Screening crystals of three elements by volume per atom

Which of 12 crystals of three elements has a volume per atom of 9.149 Å³, within 0.700 Å³? I calculate the volume per atom with rVV10 in the unnamed plane-wave code, one candidate at a time. Each candidate's mean atomic mass is known beforehand and appears below.

| candidate | structure | mean atomic mass (u) |
|---|---|---|
| HgPb3O4 | P4/mmm | 111 |
| Sn2SeS | Amm2 | 87 |
| Ge4SeS3 | R3m | 58 |
| H7C11N | P2_1/c | 8 |
| WSnS4 | P3m1 | 72 |
| TiV3O8 | P2/m | 27 |
| CrSiTe3 | R-3 | 93 |
| TaMo2S6 | C2/m | 63 |
| PtSn3Te8 | P-3m1 | 131 |
| Co3IrSi4 | R3 | 60 |
| Hf2Si4C5 | R-3m | 48 |
| W2TeSe3 | Cm | 122 |

My choice was guided by earlier results for crystals of three elements. In these, a higher mean atomic mass mostly comes with a larger volume per atom.

The first candidate is WSnS4, with a volume per atom of 21.241 Å³.

Too high, so next comes TiV3O8 with a lower mean atomic mass of 27 u, giving 10.249 Å³.

Drawing a straight line through the last two results, I expect the target at a mean atomic mass of about 22 u. H7C11N, with 8 u, is nearest and gives 9.111 Å³.

It matches the target of 9.149 Å³, so the search ends with this crystal.